This search targets a uniaxial stress of -0.09 GPa, within 0.02 GPa, for BeBrCl (Ima2). The variable is the strain along [001] under uniaxial stress, and PBE+D3(BJ) calculations in VASP supply each value. Only the settings -2, -1, +1 and +2 % enter the calculations, so the answer must come from among them.

We begin at +1 % and obtain 0.10 GPa. The value so far is too high. Since more stretching needs more tensile stress, the search moves to -2 %, which gives -0.20 GPa. From the last two runs, a linear estimate gives about -0.9 %. The nearest setting we can use is -1 %, which yields -0.10 GPa. This meets the target of -0.09 GPa within the tolerance, so no further runs are needed.

The runs discussed above appear in order in the following table.

| strain (%) | uniaxial stress (GPa) |
|---|---|
| 1 | 0.10 |
| -2 | -0.20 |
| -1 | -0.10 |